At which number of layers does the minimum direct gap of SnS2 (CdI2 type) come to 1.672 eV? We accept results within 0.009 eV. The calculations use LDA in FLEUR. The structures used here come from an earlier relaxation with PBE+D3(BJ). The runs are limited to 1, 2, 3 and 5 layers.

We start at 3 layers. The result is 1.551 eV. This is below the target. We cannot yet tell which way to move. A second run at 5 layers gives 1.490 eV. The last change made the result worse. So we go to the other side, to 1 layer. This gives 1.668 eV. This result is within the tolerance. The search took three runs in total.